# Which pressure gives MgMn3Cd2Te6 (P4/mmm) the maximum atomic spin moment I want

To find the pressure at which the maximum atomic spin moment of MgMn3Cd2Te6 (P4/mmm) comes to 4.369 μB, give or take 0.008 μB, I did a series of LDA runs in SIESTA. Before these calculations, the structures had been relaxed with PBEsol. I have 0, 1, 2 and 3 GPa to choose from when setting up runs, and nothing in between.

Starting at 0 GPa, I get 4.461 μB. The next run uses 2 GPa and gives 4.386 μB. I chose it because the first run, made at the extreme setting, gave a result that was too high, so only settings on one side were left.

That step went the right way but not far enough, so I went further, to 3 GPa. It gives 4.347 μB. I stopped here without a setting that works. The neighbours 2 GPa and 3 GPa give results on either side of 4.369 μB, and neither falls within the tolerance. 2 GPa comes closest with 4.386 μB. Interpolating linearly between them gives about 2.4 GPa.